### Matching a required mean nearest-neighbour distance within crystals that contain sodium

Among 11 crystals that contain sodium, I looked for one with a mean nearest-neighbour distance of 2.916 Å to within 0.030 Å, running PBE+D3(BJ) in CP2K on one candidate after the other. For each candidate the mean atomic mass is already available, as listed here.

```
candidate     structure  mean atomic mass (u)
NaCl          rock salt                  29.2
KNa2SbBr6          P4/m                  68.6
NaHF2              R-3m                  15.5
NaBr          rock salt                  51.4
NaLiCl2          P4/mmm                  25.2
NaLaSO           P4/nmm                  52.5
KNaO       half-Heusler                  26.0
NaLaO2             R-3m                  48.5
NaSbTe2            R-3m                 100.0
Na2Se      antifluorite                  41.7
Na3Bi             Fm-3m                  69.5
```

Earlier results for crystals that contain sodium show that those with a higher mean atomic mass mostly have a larger mean nearest-neighbour distance. That guides the choice of the next candidate. The first candidate is NaLaO2, with a mean nearest-neighbour distance of 2.486 Å. The result is below the target, so I moved to a crystal with a higher mean atomic mass, namely KNa2SbBr6 at 68.6 u. It gives 2.931 Å. That matches the target within the tolerance, so the search stops with this crystal.